The aim is to identify, among 8 elemental crystals, one with a product of resistivity and mean free path of 6.786 ×10⁻¹⁶ Ω m² (within 0.200 ×10⁻¹⁶ Ω m²), calculating candidates one after another with LAK in VASP. Earlier calculations provide the Fermi velocity of each candidate, as given in the table below.

| candidate | structure | mean Fermi velocity (×10⁵ m/s) |
|---|---|---|
| Re | fcc | 7.8 |
| Cr | bcc | 5.5 |
| Ir | hcp | 5.3 |
| Al | fcc | 15.6 |
| Ru | fcc | 6.7 |
| Mo | bcc | 8.2 |
| Sn | I4_1/amd | 12.8 |
| K | bcc | 9.1 |

In earlier results for elemental crystals, a higher Fermi velocity usually came with a larger product of resistivity and mean free path. Candidates were selected with this in mind.

To begin, Ir is taken, giving a product of resistivity and mean free path of 3.944 ×10⁻¹⁶ Ω m². Since the value falls short, a candidate with a higher Fermi velocity comes next. That is Ru (6.7 ×10⁵ m/s), which gives 3.597 ×10⁻¹⁶ Ω m². Contrary to the rule of thumb, the value for Ru lies further from the target, which indicates that the Fermi velocity alone does not decide the outcome. Since the value is below the target, the next choice is Mo, whose Fermi velocity is higher at 8.2 ×10⁵ m/s. The result is 6.878 ×10⁻¹⁶ Ω m². Hence this crystal is the one being looked for, and no further candidates need to be examined.